Search among crystals that contain platinum for a given density

Of 11 crystals that contain platinum, one is sought whose density comes to 13.25 g/cm³, within 0.30 g/cm³. Each candidate is calculated in turn with MACE-MPA-0 in MACE.

The table lists the known mean atomic mass of every candidate.

| candidate | mean atomic mass (u) |
|---|---|
| CoCu2Pt (Pmmm) | 95.28 |
| NiPtSi (Amm2) | 93.95 |
| Fe2Co3Pt3 (Pmmm) | 109.22 |
| Ni3Pt (R-3m) | 92.79 |
| Pt3Ir5WMo7 (Pm) | 150.11 |
| NiPtSi4 (R-3m) | 61.02 |
| CuPt7 (Fm-3m) | 178.64 |
| VNiPt (Pmmm) | 101.57 |
| TiCoPt2Si4 (Pm) | 76.16 |
| Ni2PtRuGe4 (Pm) | 88.01 |
| LaPt3B (P6/mmm) | 146.99 |

Earlier results for crystals that contain platinum show that those with a higher mean atomic mass mostly have a higher density. This guides the choice among the candidates.

Starting with Pt3Ir5WMo7, the result is 16.60 g/cm³. This is too high, so the next candidate has a lower mean atomic mass: Fe2Co3Pt3, at 109.22 u. It gives 13.69 g/cm³. Drawing a straight line through the last two results gives a mean atomic mass of about 103.04 u. VNiPt, with 101.57 u, lies nearest and yields 12.79 g/cm³. No untried candidate has a mean atomic mass between 101.57 u and 109.22 u, the range in which the results and the search rule place the wanted crystal. The search therefore stops without a find. Of the crystals computed, Fe2Co3Pt3 came closest, at 13.69 g/cm³.